Matching a target Debye temperature among crystals that contain cadmium

Among 9 crystals that contain cadmium, a crystal with a Debye temperature of 208.95 K, within 3.00 K, was sought. Candidates were calculated one after another with PET-OMat-S in UPET. The mean atomic mass was already known for every candidate, as listed below.

| candidate | mean atomic mass (u) |
|---|---|
| Mg2Cd3TeSe4 (Cm) | 82.93 |
| Cd6TeSe2S3 (P31m) | 88.02 |
| Na5Cd2As3 (I4/mmm) | 56.45 |
| Cd2PCl (P3m1) | 72.81 |
| CdZnS2 (P-4m2) | 60.48 |
| CdSnS2 (Pmmm) | 73.81 |
| Cd12TeSe2S9 (P31m) | 80.13 |
| CdGeSn4Se3S3 (P2/m) | 82.75 |
| LiCdN (half-Heusler) | 44.45 |

In earlier results for crystals that contain cadmium, those with a higher mean atomic mass had mostly shown a lower Debye temperature. The candidates were selected on this basis.

The search started with Mg2Cd3TeSe4, for which the result was 195.13 K. A result that low called for a lower mean atomic mass. The next candidate, CdSnS2, with a mean atomic mass of 73.81 u, gave 247.98 K. The linear estimate from the last two results pointed to a mean atomic mass of about 80.55 u, and Cd12TeSe2S9, whose mean atomic mass was 80.13 u, came closest of the remaining crystals. It gave 203.90 K. After three runs, the search was closed with no crystal found. The guiding rule and the earlier results placed the mean atomic mass of the wanted crystal between 73.81 u and 80.13 u. No candidate left to try lay in this interval. The nearest value obtained was 203.90 K, for Cd12TeSe2S9.